The search covers 13 crystals that contain mercury. Its aim is a density of 4.4 g/cm³, within 0.2 g/cm³. Each step is one calculation with PW91 in GPAW.

The following table lists each candidate with its mean atomic mass.

| candidate | mean atomic mass (u) |
|---|---|
| Mg3HgSeS3 (P3m1) | 56.1 |
| HgTe (wurtzite) | 164.1 |
| HgCdTe2 (P-4m2) | 142.1 |
| Hg2Pt (antifluorite) | 198.8 |
| ZnHgSiTe4 (I-4) | 114.9 |
| ZnHgSiSe4 (I-4) | 87.1 |
| ZnHgSiS4 (I-4) | 60.3 |
| HgF2 (fluorite) | 79.5 |
| MgHgSe2 (P3m1) | 95.7 |
| Cu2HgSiTe4 (I-42m) | 108.3 |
| HgPb2Se3 (P-3m1) | 142.0 |
| Al2HgS4 (spinel) | 54.7 |
| HgTe (zinc blende) | 164.1 |

Earlier results for crystals that contain mercury show a trend. Those with a higher mean atomic mass mostly have a higher density. This guides the choice of candidate.

Candidate one is Cu2HgSiTe4. The calculated value is 6.3 g/cm³. The value is too high. The search moves to a lower mean atomic mass. For HgF2, with 79.5 u, the result is 8.9 g/cm³. The step to HgF2 went the wrong way. The rule of thumb does not always hold. The mean atomic mass is one factor among others. As the last result is too high, we move to Al2HgS4, whose mean atomic mass is lower at 54.7 u, and obtain 4.5 g/cm³. This result meets the target of 4.4 g/cm³. The search ends with this crystal.